## How to screen crystals that contain tantalum for a target density

In this example, the question is which of 14 crystals that contain tantalum has a density of 10.8 g/cm³, within 0.4 g/cm³. We calculate the density for one candidate at a time, using PBEsol in VASP. The mean atomic mass of each candidate is already known, as listed in the table below.

```
candidate           mean atomic mass (u)
KTa2AgO6 (R32)                        60
HfTaCo4Ge4 (Cmmm)                     89
HfTaCN (Pmm2)                         96
TaNb3Se16I2 (I222)                    90
TaRhWMo (F-43m)                      141
TaAlO4 (P-4m2)                        45
TaW3 (Cmmm)                          183
HfTa3O8 (C2/m)                        71
K3TaBi2O9 (P4/mmm)                    57
TaNbO4F2 (Pmma)                       47
SrCaTaGaO6 (I-4)                      47
NaLiTa2S6 (R32)                       58
HfTaMo2 (P4/mmm)                     138
YTaNi2Sn2 (R3m)                      104
```

Since earlier results for crystals that contain tantalum show that a higher mean atomic mass mostly comes with a higher density, the mean atomic mass gives us a hint about where to look.

1. First on the list is KTa2AgO6, which gives a density of 8.1 g/cm³.
2. That falls short, so the next candidate is HfTaCo4Ge4, with a higher mean atomic mass of 89 u. Its result is 10.7 g/cm³.

This is the crystal we were looking for, so the search is finished.